Using the chgnet package with CHGNet 0.3.0, we search for the share of B replaced by Al at which the mean nearest-neighbour distance of BP (zinc blende) equals 1.9589 Å to within 0.0200 Å. Keep in mind that runs are possible at 0, 25, 50, 75 and 100 % and at no other settings.

A first run at 50 % gives a value of 2.1116 Å.

This is too high, and a single run does not tell us which way to go, so we make a second run at 25 %. It gives 2.0474 Å.

The last step went the right way but not far enough, so we go further, to 0 %. This gives 1.9664 Å.

This value is close enough to the target, so the search is finished.